At which strain along [100] under uniaxial stress does the volume per atom of HfTi3O8 (Cmmm) reach 11.34 Å³, within 0.01 Å³? Calculations with PBE in VASP answer this. The available settings are limited to -1, 0, +1 and +2 %.

At 0 %, the first result is 11.18 Å³. So far the value was too low. The next setting, +2 %, lies on the side indicated by the fact that stretching a crystal usually gives it more volume. Its result was 11.35 Å³. This is within the tolerance. The search ends after two runs.